Using VASP 6.6.1 with rev-vdW-DF2, we search for the biaxial strain in the (0001) plane giving Ti2Mo2Te7Se (P3m1) a mean nearest-neighbour distance of 2.711 Å, within 0.001 Å. We can run at -2.4, -1.6, -0.8 and 0 % only.

First, at 0 %: 2.720 Å.

It is known that stretching a crystal usually moves its atoms apart. As the current value is too high, the search moves to -1.6 % and obtains 2.711 Å. This lies within the tolerance of the target, so the search ends after two runs.